Finding the biaxial strain in the (010) plane that gives ZrTa2WC4 (Cmmm) a chosen density

We want the biaxial strain in the (010) plane at which ZrTa2WC4 (Cmmm) has a density of 12.270 g/cm³, with a tolerance of 0.030 g/cm³. Each run is a PBE calculation in VASP. The available settings are 0, +1, +2 and +3 %. Values between them cannot be run.

Starting at 0 %, the calculation gives 12.481 g/cm³.

At this point the result is too high. It is known that stretching a crystal usually lowers its density. Applying this, the next setting is +2 %, and the run gives 12.071 g/cm³.

A linear estimate from the last two runs puts the target near +1.0 %. We use the closest available setting, +1 %. It gives 12.274 g/cm³.

The result meets the target of 12.270 g/cm³ within the tolerance. The search stops here.